**On the choice of biaxial strain in the (001) plane that gives Ni3PdSi4 (Pm) a desired volume per atom**

We ask what biaxial strain in the (001) plane brings the volume per atom of Ni3PdSi4 (Pm) to 13.045 Å³, allowing a deviation of 0.030 Å³. The answer is sought through calculations with PET-OMat-S in UPET 0.3.1. The calculations, however, can be carried out only at the settings -3, -1.5, 0, +1.5 and +3 %, and the answer must therefore be sought among these values.

A first calculation at 0 % yields 12.870 Å³. It is known that stretching a crystal usually gives it more volume. With the current value too low, this fixes the side on which the search must continue, and the run with +3 % returned 13.200 Å³. A linear estimate from the last two results places the target at about +1.6 %, so the next run is made at +1.5 %, the closest setting available, and gives 13.035 Å³. With this value inside the tolerance, the search comes to an end.